Energy above the bulk across sheets that contain cadmium: locating a wanted value

Among 13 sheets that contain cadmium, we want one with an energy above the bulk of 0.56 J/m², give or take 0.01 J/m². The calculations use r2SCAN+D3(BJ) in VASP and treat one candidate per run. For each candidate, the mean nearest-neighbour distance is already available from earlier calculations. The values are as follows.

| candidate | form | mean nearest-neighbour distance (Å) |
|---|---|---|
| CdBr2 | 3 layers | 2.7878 |
| CdSnTeSe | single layer | 2.7622 |
| CdSnS2 | 3 layers | 2.5409 |
| ZnCdBr2Cl2 | single layer | 2.5555 |
| MgCd2Cl6 | single layer | 2.5408 |
| Cd3Br4Cl2 | 2 layers | 2.7104 |
| CdPbTe2 | single layer | 2.8811 |
| Cd2I3Cl | 3 layers | 2.8708 |
| CdPSe3 | 2 layers | 2.3159 |
| Zn3CdCl8 | 2 layers | 2.4808 |
| CdI2 | 2 layers | 3.0021 |
| CdMoTeO6 | single layer | 1.8627 |
| CdCl2 | 4 layers | 2.6427 |

To choose the next candidate, the workflow relies on earlier results for sheets that contain cadmium: in these, a larger mean nearest-neighbour distance mostly comes with a lower energy above the bulk.

First up is ZnCdBr2Cl2, with a result of 0.20 J/m².

That is too low, so the next candidate has a smaller mean nearest-neighbour distance: CdMoTeO6, with 1.8627 Å. It gives 0.56 J/m².

Since this matches 0.56 J/m² within the tolerance, the search ends with this crystal.